Search among crystals that contain phosphorus for a target band gap

The band gap of 15 crystals that contain phosphorus is calculated one candidate at a time, with rev-vdW-DF2 in CP2K 2026.2, until one reaches 1.657 eV within 0.060 eV. Before these calculations, each structure was relaxed with PBEsol.

Known mean atomic mass of the candidates:

```
candidate,structure,mean atomic mass (u)
Ga2In3As2P3,Imm2,72.7
Nb5P6,P6_3/mcm,59.1
CuPd5As2P2,Fmm2,80.7
LaPd2P2,I4/mmm,82.7
K4Mg4Sb3P,I4mm,54.2
GaAlP2,R3m,39.7
Ga2InB2P5,I-4m2,43.1
Ga5Sb2AsP2,Cm,72.9
Al2GaP3,Cc,36.1
Al2GaAs2P,P3m1,50.8
AlInP2,Pmc2_1,50.9
AlInP2,R3m,50.9
Al2GaAs2P,Imm2,50.8
Ga2AsP,F-43m,61.3
Al3GaIn2P6,Cm,47.2
```

Within crystals that contain phosphorus, earlier results show mean atomic mass and band gap mostly moving in opposite directions, a higher mean atomic mass with a smaller band gap. This guides the search.

For Ga2InB2P5, the first candidate, the band gap is 0.455 eV. The value falls short of the target, so the next candidate has a lower mean atomic mass. Al2GaP3, at 36.1 u, gives 1.633 eV. The result is within the tolerance. This crystal is the one sought, found after two runs.